Which strain along [001] under uniaxial stress gives the target mean nearest-neighbour distance for Sr2NbRuO6 (P4/mmm)

The target was a mean nearest-neighbour distance of 2.1268 Å for Sr2NbRuO6 (P4/mmm), with a tolerance of 0.0008 Å, and the setting to find was the strain along [001] under uniaxial stress. All runs used PBEsol in VASP. Only the settings -2, -1, 0, +1 and +2 % were available for runs, so I could not check anything in between.

At 0 %, the first result was 2.1318 Å. With the result too high, I used the fact that stretching a crystal usually moves its atoms apart to pick the side of the next step. −1 % gave 2.1265 Å. That was within the tolerance of the target, so the search stopped there.